### Selecting one of the crystals that contain germanium by its elastic constant C11

Goal: an elastic constant C11 of 98 GPa, within 10 GPa. Candidates: 13 crystals that contain germanium. Method: MACE-MPA-0 in MACE 0.3.16, one candidate per run. The table lists the volume per atom for each candidate. These values come from earlier calculations.

| candidate | structure | volume per atom (Å³) |
|---|---|---|
| SiGe | R-3m | 21.687 |
| Ge7Sn | P-43m | 24.681 |
| Ga2GeSe | I-42d | 24.661 |
| ZnGa2GeO6 | P-6m2 | 11.360 |
| CoNi3PtGe | P3m1 | 12.253 |
| Ge7Pb | P3m1 | 25.484 |
| W2Si3Ge | P4mm | 13.897 |
| Si2Ge2SnC | P3m1 | 19.942 |
| Co5Ni2Si2Ge2 | P3m1 | 11.838 |
| NbIr6Ge6 | P6/mmm | 15.796 |
| Si14GePb | P-42m | 21.659 |
| SrFePdGe2 | I-4m2 | 19.387 |
| Mg4GeSnO8 | P3m1 | 12.004 |

Earlier results for crystals that contain germanium show that a larger volume per atom mostly goes with a lower elastic constant C11. This guides the choice.

First candidate: ZnGa2GeO6. Result: 212 GPa.

Too high. We move to a larger volume per atom and pick NbIr6Ge6, whose volume per atom is 15.796 Å³. This gives 343 GPa.

This is further from the target, not closer. So volume per atom does not explain everything. The search continues after NbIr6Ge6. Since the result is too high, we choose a crystal with a larger volume per atom. This is Ge7Pb, at 25.484 Å³. Its result is 103 GPa.

That matches the target. The search stops here.